The question is which of 12 crystals of space group Cm that contain phosphorus reaches a density of 4.210 g/cm³ to within 0.100 g/cm³. Candidates are calculated one after another with PET-MAD-S 1.6 in UPET 0.3.1.

Already available for all candidates is the mean atomic mass, tabulated below.

| candidate | mean atomic mass (u) |
|---|---|
| Ga5AsPN3 | 50 |
| Ga2In2Sb2AsP | 90 |
| In5Sb2P3 | 91 |
| Ga2In2SbAsP2 | 78 |
| Al3GaB2P6 | 30 |
| Al6AsP5 | 33 |
| Al4GaSbP4 | 42 |
| In4SbP2N | 82 |
| AlIn4P5 | 64 |
| Al4Ga3As6P | 57 |
| Ta2AsP | 117 |
| Al6GaAs6P | 51 |

Within crystals of space group Cm that contain phosphorus, the mean atomic mass and the density have so far tended to rise together, those with a higher mean atomic mass mostly having a higher density. This informs the selection.

The calculation of In4SbP2N, as first candidate, yields 5.554 g/cm³. The result exceeds the target. The next candidate therefore has a lower mean atomic mass: AlIn4P5 (64 u), which gives 4.335 g/cm³. A straight line through the last two results puts the target at a mean atomic mass of about 62 u. Of the remaining candidates, Al4Ga3As6P (57 u) comes nearest, and it gives 4.205 g/cm³. This crystal meets the target of 4.210 g/cm³, which concludes the search after three runs.